We look for the pressure that brings the volume per atom of Si3SnO8 (R3m) to 19.38 Å³ (tolerance 0.06 Å³), calculating with PET-OMat-S in UPET 0.3.1. Calculations can be done at 0, 2.5, 5 and 7.5 GPa and at no other setting.

At 0 GPa, the result is 19.78 Å³. The value so far is too high. Since pressure lowers the volume per atom, the next setting to try is 5 GPa. It gives 19.01 Å³.

The linear estimate from the last two runs is about 2.6 GPa. The closest available setting is 2.5 GPa, and it gives 19.38 Å³. Close enough to the target of 19.38 Å³. The search ends after three runs.